We determine, through calculations with PBE in SIESTA 5.4.2, the biaxial strain in the (100) plane at which the strain normal to the plane of Sr2HfRuO6 (C2/m) equals -0.71 % within 0.10 %. Runs were possible at -2, -1, +1 and +2 % and at no other settings, which limits the question to these points.

Starting at -2 %, the calculation returns 1.09 %. The value so far was too high. Because a crystal that is stretched in a plane usually gets thinner across it, the next run used +1 %, which gave -0.49 %.

The direction was right, the distance not yet sufficient, so the next run at +2 % gives -0.98 %. The search ended without a match. The target of -0.71 % lies between the results for +1 % and +2 %, which are adjacent among the available settings, yet both miss it by more than the tolerance. The nearest result is -0.49 %, for +1 %, and linear interpolation places the target at about +1.4 %.

For reference, the runs discussed so far are gathered below in the sequence in which they were performed.

| strain (%) | normal strain (%) |
|---|---|
| -2 | 1.09 |
| 1 | -0.49 |
| 2 | -0.98 |